### Adjusting strain along [001] under uniaxial stress to reach a target band gap in AlIn2SbAs2 (Imm2)

For AlIn2SbAs2 (Imm2), the strain along [001] under uniaxial stress is varied until the band gap comes to 0.28 eV within 0.01 eV, with each run calculated by r2SCAN in VASP. Runs are possible only at the following settings: -1.2, 0, +1.2 and +2.4 %.

At 0 %, the first result is 0.40 eV.

That is too high, and one run does not show which way to go, so a second run follows at +2.4 %. It gives 0.28 eV. Here the result falls within the tolerance around the target 0.28 eV, and the search ends.